The target is a minimum direct gap of 0.90 eV, within 0.08 eV. There are 11 crystals that contain zinc to choose from. Candidates are calculated one by one, using PW91 in FLEUR MaX-R8.1. A separate method was used for the structures. They were relaxed with PBE first.

No calculation is needed for the mean atomic mass. It is known for every candidate, as listed.

```
candidate  structure  mean atomic mass (u)
Sc2ZnO4       spinel                    31
ZnHg2Te3          C2                   142
ZnIn2Se4         I-4                    87
Mg7ZnO8         P2/m                    23
ZnO         P4_2/mnm                    41
ZnS             P3m1                    49
MgZn3O4         Amm2                    36
Zn2SeS         P-4m2                    60
ZnS           P6_3mc                    49
Mg2ZnS3         P3m1                    35
ZnO        rock salt                    41
```

Earlier results cover crystals that contain zinc. In them, the minimum direct gap is mostly smaller where the mean atomic mass is higher. This helps decide which candidate to try.

1. First comes Mg7ZnO8. Its result is 3.67 eV.
2. The value is too high. The next crystal, ZnHg2Te3, has a higher mean atomic mass: 142 u. It gives 0.88 eV.

The search ends here. This crystal is the one sought.